Goal: among 13 crystals of space group P-3m1, find one whose Debye temperature is 231 K within 10 K. Method: PBEsol calculations in GPAW, one candidate after another.

Earlier calculations give the volume per atom of each candidate, as listed below.

| candidate | volume per atom (Å³) |
|---|---|
| CaCd2P2 | 21.63 |
| AlCu2Pt | 13.34 |
| K2GeF6 | 14.18 |
| KTlI2 | 42.04 |
| CaCd2As2 | 23.43 |
| BaSi2 | 24.63 |
| Ba3As2S8 | 25.88 |
| NbMo2 | 15.92 |
| Ta2Mo | 16.81 |
| SiGe | 21.44 |
| Ta2NbC3 | 10.97 |
| CaCd2Sb2 | 27.72 |
| KIrS2 | 19.89 |

For crystals of space group P-3m1, earlier results give a useful rule: when the volume per atom is larger, the Debye temperature is mostly lower. The choice below follows this rule. We start with CaCd2P2, which gives 327 K. The result is above the target. The next choice is a crystal with a larger volume per atom: CaCd2Sb2, at 27.72 Å³. It gives 198 K. Linear estimate from the last two results: volume per atom about 26.16 Å³. The nearest remaining candidate, Ba3As2S8 at 25.88 Å³, gives 233 K. The result lies within the tolerance around the target, which makes this crystal the answer to the search.